Adjusting biaxial strain in the (001) plane to reach a target density for Ge2N2O (Cmc2_1)

We sought the biaxial strain in the (001) plane at which the density of Ge2N2O (Cmc2_1) reaches 4.42 g/cm³, within 0.01 g/cm³, using PBE calculations in CP2K. Runs are available at -0.5, 0, +0.5 and +1 % and at no other settings.

Starting at 0 %, we obtain 4.38 g/cm³.
Because stretching a crystal usually lowers its density, a result that is too low points towards -0.5 %. The calculation at that setting gives 4.42 g/cm³.
With the target of 4.42 g/cm³ now matched within the tolerance, the search ends after two runs.